# Screening crystals that contain oxygen for a target entropy at 298 K

Among 11 crystals that contain oxygen, one with an entropy at 298 K of 27.30 J/(K·mol of atoms), within 0.60 J/(K·mol of atoms), is sought. Candidates are calculated one at a time with PET-OMAD-S in UPET. Already known for all candidates is the mean atomic mass:

```
candidate  structure  mean atomic mass (u)
CaCdC2O6         R-3                    27
BaSr3O4        Pm-3m                    58
ZrTi3O8         C222                    30
BaSrMo2O8        I-4                    45
LuAsO4      I4_1/amd                    52
InAgO2      P6_3/mmc                    64
MgZnO2            Cm                    30
NbGaO4          P2/c                    38
MgCdGe2O6         R3                    38
K2HgO2        I4/mmm                    62
CoPdO2          R-3m                    49
```

The choice is guided by earlier results for crystals that contain oxygen: where the mean atomic mass is higher, the entropy at 298 K is mostly higher as well. CoPdO2 comes first and gives 16.22 J/(K·mol of atoms). Too low. Next is InAgO2, whose mean atomic mass is higher at 64 u, giving 27.31 J/(K·mol of atoms). With the result inside the tolerance of the target, this crystal is the one sought. The search took two runs.